### Screening of crystals of space group Pmmm that contain platinum for a given Debye temperature

The aim was to find which of 13 crystals of space group Pmmm that contain platinum has a Debye temperature of 270.43 K, within 3.00 K. Candidates were calculated one after another using SevenNet-0 in SevenNet.

Earlier calculations provide the volume per atom for every candidate. These values are given in the following table.

| candidate | volume per atom (Å³) |
|---|---|
| Co2PdPt | 13.5 |
| FeCoNiPt | 12.4 |
| FeNiAuPt | 14.2 |
| Fe2CoPt | 12.3 |
| NiPt3S4 | 18.4 |
| NiPtIrRu | 13.8 |
| FeCoPtRh | 13.2 |
| MnNi5CuPt | 11.8 |
| NiCu7Ag2Pt2 | 13.3 |
| MnNiPtRu | 13.2 |
| FeCoPt2 | 13.5 |
| Mn2PdPt | 15.2 |
| CoNi2Pt | 12.1 |

For crystals of space group Pmmm that contain platinum, earlier results indicate that the Debye temperature is mostly lower where the volume per atom is larger. The choice of candidates follows this trend.

The first calculation, for CoNi2Pt, gave 342.12 K. Since the value was above the target, we chose a crystal with a larger volume per atom. The choice was Mn2PdPt, at 15.2 Å³, which gave 251.77 K. Drawing a straight line through the last two results gives a volume per atom of about 14.6 Å³ for the target. We chose FeNiAuPt, at 14.2 Å³, and obtained 249.64 K. Contrary to the rule of thumb, FeNiAuPt moved the result away from the target. Factors other than the volume per atom must also play a part. With the result below the target, we turned to NiCu7Ag2Pt2, whose volume per atom of 13.3 Å³ is smaller. It yielded 267.98 K. It is therefore the crystal that was looked for. The search required four runs.